This section seeks the share of S replaced by Se at which PtSnS4 (single layer) attains an electron affinity of 4.600 eV, to within 0.002 eV, using PBE as implemented in CP2K 2026.2. Calculations are available only at 0, 25, 50, 75 and 100 %, so the answer can be given only in terms of these settings.

At 50 %, the initial run produces 4.604 eV. This value is above the target, and to find out which way to proceed a second run is made at 100 %, which gives 4.583 eV. With the target lying between the values found at 50 % and 100 %, the search continues at 75 %, between these two settings, where the result is 4.600 eV. No further calculation is required, as this result already lies within the tolerance.